Aim: among 12 crystals that contain hafnium, find one with a phonon-limited resistivity at 300 K of 9.6 μΩ cm, within 1.0 μΩ cm. Candidates are calculated one by one with r2SCAN in the unnamed code. The Fermi velocity of every candidate is already known from earlier calculations. The values are these.

| candidate | structure | mean Fermi velocity (×10⁵ m/s) |
|---|---|---|
| LaHfN2 | R-3m | 7.166 |
| ZrHfAsC | P3m1 | 3.274 |
| HfNbCN | P3m1 | 3.019 |
| HfTiN2 | R-3m | 6.460 |
| HfAl3 | Cu3Au type | 8.499 |
| ZrHfCN | P3m1 | 5.603 |
| Hf2C | R-3m | 3.881 |
| Hf2AlC | R-3m | 6.052 |
| HfH2 | I4/mmm | 5.142 |
| HfRh3 | Cu3Au type | 4.703 |
| HfVB2 | P4/mmm | 6.643 |
| ScHfN2 | R-3m | 8.804 |

Earlier results suggest a rule for crystals that contain hafnium. Those with a higher Fermi velocity mostly show a lower phonon-limited resistivity at 300 K, and the next candidate is picked accordingly.

First candidate: Hf2AlC. It gives 17.3 μΩ cm. Since the value is too high, HfVB2 is chosen for its higher Fermi velocity of 6.643 ×10⁵ m/s. Its result is 9.9 μΩ cm. HfVB2 gives 9.9 μΩ cm, close enough to 9.6 μΩ cm, after two runs in all.